Finding the biaxial strain in the (0001) plane that gives CaH2O2 (P-3m1) a set density

At which biaxial strain in the (0001) plane does the density of CaH2O2 (P-3m1) come to 2.26 g/cm³, within 0.01 g/cm³? We find out with PBE+D3(BJ) in CP2K 2026.2. We restrict the search to the settings we can compute, which are -1.5, -0.75, 0, +0.75 and +1.5 %.

We begin with 0 %. This gives 2.31 g/cm³. Here stretching a crystal usually lowers its density. Our result is too high, so +0.75 % is the sensible next step. It yields 2.28 g/cm³. The linear estimate from the last two runs is about +1.25 %. The nearest setting we can use is +1.5 %. The result is 2.26 g/cm³. We are within the tolerance now, and the search stops after three runs.